# Finding the strain along [111] under uniaxial stress that gives Li2S (antifluorite) a chosen band gap

For Li2S (antifluorite), the task is to locate the strain along [111] under uniaxial stress that gives a band gap of 3.096 eV, with a tolerance of 0.008 eV. The runs are done with LDA in FLEUR. The atomic positions and cell shapes had already been relaxed with PBEsol before the present calculations. We cannot choose the setting freely, because runs are possible only at -3, -2, -1 and 0 %.

We start at −1 % and obtain 3.115 eV.

The result is too high, but from one point we cannot yet see the direction. A second run at −2 % gives 3.075 eV.

At this point the target of 3.096 eV is bracketed by the neighbouring settings −2 % and −1 %, yet both results still miss the tolerance. The closest result belongs to −1 %, namely 3.115 eV. If we join the two results by a straight line, it crosses the target at about −1.5 %.